Among 13 crystals of three elements, one is sought whose minimum direct gap is 4.7 eV, within 0.1 eV. Each candidate is calculated in turn, using PBE+SOC in the unnamed plane-wave code. The table below lists the mean atomic mass of each candidate. These values are already known.

| candidate | mean atomic mass (u) |
|---|---|
| Si2GeO6 (C2) | 24.98 |
| LiNbO2 (P6_3/mmc) | 32.96 |
| AlGaO3 (R32) | 28.94 |
| Zn2SeS (P3m1) | 60.45 |
| Zr3TiO8 (I-42m) | 37.46 |
| ZrSiC2 (P6_3mc) | 35.83 |
| LaAgO2 (R-3m) | 69.69 |
| TiNiSi (half-Heusler) | 44.88 |
| NaCuCl2 (P3m1) | 39.36 |
| CsNaTe (P4/nmm) | 94.50 |
| CsSnF3 (cubic perovskite) | 61.72 |
| Cd2SeS (P3m1) | 83.96 |
| CsSnCl3 (cubic perovskite) | 71.59 |

The choice is guided by earlier results. For crystals of three elements, those with a higher mean atomic mass mostly show a smaller minimum direct gap. The first candidate is Zr3TiO8. Its minimum direct gap comes out as 3.5 eV. The result is too low. The next candidate is Si2GeO6, with a lower mean atomic mass of 24.98 u. It gives 4.7 eV. This crystal fits. Two runs were made in all.